**Finding a crystal with a target ionisation energy among films with (10-10) faces**

Among 13 films with (10-10) faces, the goal is an ionisation energy of 5.01 eV, within 0.10 eV. Candidates are calculated individually with PBE using Quantum ESPRESSO. The atomic positions and cell shapes were taken from a prior PBEsol relaxation.

Here is the band gap for each candidate, taken from earlier calculations:

| candidate | crystal structure | film | band gap (eV) |
|---|---|---|---|
| CdSe(10-10) | wurtzite | 7.5 Å | 1.3 |
| InP(10-10) | wurtzite | 14.4 Å | 1.0 |
| BeO(10-10) | wurtzite | 4.7 Å | 5.4 |
| SiC(10-10) | wurtzite | 8.0 Å, H-capped | 3.0 |
| SiGe(10-10) | wurtzite | 6.8 Å, H-capped | 1.1 |
| InN(10-10) | wurtzite | 6.1 Å | 0.7 |
| GaP(10-10) | – | 10 Å, P at the surface | 1.4 |
| BP(10-10) | wurtzite | 5.5 Å | 0.9 |
| Pb3SeS2(10-10) | P-3m1 | 14.6 Å | 0.8 |
| ScAl2N3(10-10) | – | 8 Å, Sc at the surface | 1.6 |
| AlF3(10-10) | R-3c | 7.1 Å | 6.1 |
| Al2BN3(10-10) | – | 8 Å, B at the surface | 3.3 |
| Sc2GaN3(10-10) | – | 8 Å, Sc at the surface | 0.8 |

To choose the next candidate, it helps that for films with (10-10) faces a larger band gap has mostly gone with a higher ionisation energy in earlier results.

1. Starting with SiGe(10-10), the calculated ionisation energy is 4.55 eV.
2. That is too low, so the next candidate should have a larger band gap: ScAl2N3(10-10), with 1.6 eV. It gives 3.62 eV.
3. The result for ScAl2N3(10-10) moved away from the target, against the rule of thumb, so the band gap is not the only thing that matters here. Since the result is too low, I moved to a crystal with a larger band gap, namely Al2BN3(10-10) (3.3 eV), which gives 6.45 eV.
4. Fitting a straight line to the last two results suggests a band gap of about 2.4 eV. Among the remaining candidates, SiC(10-10) (3.0 eV) is nearest, and it gives 5.00 eV.

That is within tolerance, so this crystal is the answer to the search.